A target electron affinity among sheets that contain selenium

This record follows a search through 10 sheets that contain selenium for an electron affinity of 4.248 eV, within 0.030 eV. Each candidate is calculated in turn with PBE+D3(BJ), using the unnamed plane-wave code.

Earlier calculations give the band gap for every candidate, as shown in the following table.

```
candidate,form,band gap (eV)
Hf3SeS5,2 layers,0.9
WMoSe2S2,5 layers,0.9
GeAsSe,single layer,1.9
Ga2SeS,single layer,2.2
GaIn2Se3,2 layers,1.2
Nb2SeS3Br4,single layer,1.4
HfPt2Se6,2 layers,0.6
Ga3InSe4,2 layers,1.3
WMoSe4,3 layers,1.0
InSe,"turned 180°, Se over a hollow",1.0
```

Earlier results for sheets that contain selenium show that those with a larger band gap mostly have a smaller electron affinity. This guides the choice of the next candidate. The search begins with GeAsSe, and the result is 3.742 eV. Too low. Moving to a smaller band gap, the search takes Ga3InSe4, at 1.3 eV, which returns 4.265 eV. The search therefore ends with this crystal.